The aim is to find the share of Ni replaced by Cu at which Ni (fcc) has a density of 8.937 g/cm³ to within 0.002 g/cm³, using PBE in VASP 6.6.1. The settings open to us are limited to 0, 25, 50, 75 and 100 %.

The first run, at 50 %, gives 8.934 g/cm³. That is too low, and one run does not show which way to go, so we tried 75 % next, which gives 8.885 g/cm³. The result moved away from the target, so the next run is at 25 %, in the opposite direction, giving 8.943 g/cm³. The search ends without a match. The results for 25 % and 50 %, which are neighbours, bracket 8.937 g/cm³, yet both fall outside the tolerance. 50 % comes closest with 8.934 g/cm³. Linear interpolation puts the target at about 42 %.

All runs are collected in the following table, in the order in which they were performed.

```
share replaced (%),density (g/cm³)
50,8.934
75,8.885
25,8.943
```